Which of 13 crystals of space group Cm has a maximum zone-centre phonon frequency without LO shift of 574.3 cm⁻¹, within 20.0 cm⁻¹? We calculate the maximum zone-centre phonon frequency without LO shift for one candidate at a time with PET-OMat-S in UPET. Each candidate's bulk modulus, taken from earlier calculations:

\begin{tabular}{lr}
\hline
candidate & bulk modulus (GPa) \\
\hline
AlB6Sb7 & 85.4 \\
GaCuHg2Se3S & 51.4 \\
MgCdSeS & 49.0 \\
Si5GePb2 & 57.6 \\
Al2Ga3Sb3N2 & 71.2 \\
AlGa5Bi6 & 36.0 \\
Sc5AlInN7 & 190.3 \\
Sr2ZnPdSi6 & 73.4 \\
NiCuRu2 & 223.3 \\
TaCr5N6 & 336.0 \\
Al3GaIn2P6 & 72.2 \\
GeSnPb3 & 30.4 \\
Hf4TeSe2S5 & 41.9 \\
\hline
\end{tabular}

A guide for crystals of space group Cm: when the bulk modulus is higher, the maximum zone-centre phonon frequency without LO shift is mostly higher. Earlier results show this.

1. Starting with GaCuHg2Se3S, we obtain 282.2 cm⁻¹.
2. That is too low. So we take a crystal with a higher bulk modulus: Sc5AlInN7, at 190.3 GPa. It gives 642.4 cm⁻¹.
3. This lies above the target. We move to a lower bulk modulus and pick Sr2ZnPdSi6 (73.4 GPa). It gives 335.3 cm⁻¹.
4. This lies below the target. We move to a higher bulk modulus and pick AlB6Sb7 (85.4 GPa). It gives 582.9 cm⁻¹.

That matches the target of 574.3 cm⁻¹. The search ends here.